We are looking for a crystal among 11 films with (010) faces whose ionisation energy is 5.2 eV, give or take 0.1 eV. Each candidate is calculated separately with r2SCAN in the unnamed code. Here are the band gaps of the candidates, all from earlier calculations.

```
candidate,crystal structure,film,band gap (eV)
ScTaO4(010),C2/c,10.8 Å,4.16
MgWO4(010),P2/c,5.8 Å,4.43
MgZn3O4(010),Cm,8.1 Å,2.17
ZnCd2Hg3Te3S3(010),Cm,6.5 Å,1.27
KCSN(010),Pbcm,6.6 Å,4.87
YS2(010),C2/m,6.4 Å,1.88
In3AsP2(010),Imm2,6.3 Å,0.76
AlGa2P3(010),–,"12 Å, P at the surface",1.51
RuAs2(010),Pnnm,15.4 Å,0.32
ZrGeO4(010),Cmmm,13.4 Å,1.83
La5As4P(010),Immm,6.1 Å,0.37
```

For films with (010) faces, earlier results suggest that the band gap and the ionisation energy rise together: a larger band gap mostly means a higher ionisation energy. The choice of candidate follows this rule.

The first candidate is La5As4P(010), and its ionisation energy comes out as 3.7 eV. That is too low, so we move to a crystal with a larger band gap: MgZn3O4(010), at 2.17 eV. It gives 6.0 eV. From a straight line through the last two results, the target should sit at a band gap of about 1.54 eV. AlGa2P3(010), with 1.51 eV, is the nearest remaining candidate and gives 5.8 eV. We are above the target. The next crystal, In3AsP2(010), has a smaller band gap (0.76 eV) and gives 5.2 eV. This is the one we were looking for, found after four runs.